# Selection of a crystal from sheets that contain oxygen by its ionisation energy

This search covers 14 sheets that contain oxygen. It looks for an ionisation energy of 8.56 eV, within 0.30 eV. Each run is an r2SCAN calculation in VASP for a single candidate. The following table gives the mean nearest-neighbour distance of the candidates. These values come from earlier calculations.

| candidate | mean nearest-neighbour distance (Å) |
|---|---|
| SbBrO | 2.5407 |
| VBrO | 2.1545 |
| SrO | 2.4712 |
| K2O | 2.6302 |
| CdMoSO6 | 1.7426 |
| CdMoSeO6 | 1.8055 |
| FeClO | 2.1180 |
| NbIBrO | 2.2965 |
| SbPO4 | 1.6082 |
| ZrHfO4 | 2.0929 |
| NbSn2BiO6 | 2.0678 |
| Cs2O | 2.8601 |
| SnO2 | 2.0960 |
| CdMoTeO6 | 1.8638 |

Earlier results for sheets that contain oxygen show a trend. Those with a larger mean nearest-neighbour distance mostly have a lower ionisation energy. This guides the choice of candidates.

NbSn2BiO6 is calculated first. It gives 5.82 eV.

Since the value is too low, CdMoSO6 follows. Its mean nearest-neighbour distance of 1.7426 Å is smaller. The calculation gives 9.14 eV.

A straight line through the last two results puts the target at a mean nearest-neighbour distance of about 1.7994 Å. Among those left, CdMoSeO6 comes nearest, at 1.8055 Å. It gives 8.87 eV.

Since the value is too high, CdMoTeO6 follows. Its mean nearest-neighbour distance of 1.8638 Å is larger. The calculation gives 8.33 eV.

The condition is fulfilled by this crystal. No further candidates are examined.